The aim is a mean nearest-neighbour distance of 1.85 Å for LiGaO2 (Pna2_1), within 0.01 Å, and the share of Ga replaced by Al needed for it is determined by calculation (r2SCAN, VASP 6.6.1). The choice of setting is confined to 0, 25, 50, 75 and 100 %, as runs cannot be performed anywhere else.

A first run was made at 0 %, giving 1.88 Å. The first run was made at an end of the available range, and the value obtained was too high. Only settings on one side therefore remain, and 25 % is used next. A value of 1.85 Å is obtained. The value is accepted, since it falls within the tolerance of the target. The search ends after two runs.